Dependence of the band gap of Al2BN3 (P3m1) on pressure

We sought the pressure at which the band gap of Al2BN3 (P3m1) reaches 5.584 eV, within 0.020 eV, using mBJ calculations in VASP 6.6.1. Before these calculations, the structures were relaxed with r2SCAN, which is a different method. Calculations are available only at 0, 2, 4, 6 and 8 GPa.

We started at 0 GPa and obtained 5.503 eV. Starting at the limit of the range, the first run gave too low a value. The remaining settings all lie on one side of it. Of these, 4 GPa comes next. Its run gives 5.669 eV.

The last two runs define a straight line that meets the target at roughly 2.0 GPa. The nearest setting we could use was 2 GPa, and it gave 5.588 eV. This meets the tolerance. In total, the search required three runs.